Task: find the biaxial strain in its plane at which the film height of HfTiSe2S2 (single layer) reaches 3.15 Å, within 0.01 Å. Each run calculates the film height with r2SCAN in VASP 6.6.1. The available settings are -1.6, -0.8, 0, +0.8 and +1.6 %. Runs at other settings are not possible.

At 0 %, the first calculation gives 3.11 Å.

The result lies below the target, and a single run gives no direction. The run at +0.8 % gives 3.09 Å.

The last two runs give a linear estimate of about −1.60 %, so the next run is at −1.6 %, the nearest available setting. It gives 3.16 Å.

With this result inside the tolerance, the search for 3.15 Å is complete.

For reference, the runs described above are listed below in the order they were carried out.

| strain (%) | height (Å) |
|---|---|
| 0 | 3.11 |
| 0.8 | 3.09 |
| −1.6 | 3.16 |